The question here is which strain along [100] under uniaxial stress brings the uniaxial stress of Ga2InAsP2 (Imm2) to 1.845 GPa, within 0.200 GPa. We answer it with GFN1-xTB calculations in tblite 0.8.0. Only -2.4, -1.2, +1.2 and +2.4 % are available as settings for the runs.

To begin with, a run at +1.2 % gives 1.010 GPa.

With the current value too low, we can use a simple physical fact. More stretching needs more tensile stress. Following this, the search moves to +2.4 % and obtains 1.959 GPa.

That is close enough, and the search ends.

Interpolated between the runs, the precise point for 1.845 GPa lies near +2.26 %.